# Search over biaxial strain in the (0001) plane for a target mean nearest-neighbour distance of Ru (hcp)

The aim was to find the biaxial strain in the (0001) plane at which the mean nearest-neighbour distance of Ru (hcp) reached 2.6497 Å, within 0.0010 Å. This was determined by calculations with revPBE in SIESTA. Runs were possible only at the following settings: -3, -2, -1 and 0 %.

The initial setting was 0 %, for which 2.6709 Å was obtained.

The current value was too high, and because stretching a crystal usually moves its atoms apart, the search turned to the side this implied. At -2 % the result was 2.6700 Å.

Since the last step had not gone far enough, the next run was made beyond it, at -3 %, yielding 2.6491 Å.

As this was within the tolerance, the search stopped at that point.

Interpolation between the runs indicated that exactly 2.6497 Å would be reached at about -2.97 %.